For HfZnO3 (R3c), where does the strain normal to the plane hit 1.6 %, to within 0.2 %, as we vary the biaxial strain in the (11-20) plane? We find out with PBE in VASP 6.6.1. Now, runs can be done at -2, -1, +1 and +2 %, but not at any other setting.

First we try +1 %. That gives −0.8 %. What we have so far is too low. Physics helps here: a crystal that is stretched in a plane usually gets thinner across it. Following that, the next setting is −2 %, and it gives 1.7 %. So we have hit the target of 1.6 % within the tolerance, and it took two runs in total. Exactly 1.6 % would come at about −1.88 %, interpolating between the runs.